The aim is to establish the pressure for which the density of BAsO4 (I-4) lies within 0.030 g/cm³ of 3.894 g/cm³. To this end, runs at several settings were made with LDA in VASP. It should be understood that results can be obtained solely at 0, 2.5, 5 and 10 GPa.

The initial run is made at 0 GPa. It gives 3.710 g/cm³. At this stage the result is too low. It is known that pressure raises the density, and the search therefore moves to 2.5 GPa, where the value is 3.883 g/cm³. The deviation from the target is within the tolerance, and the search ends here.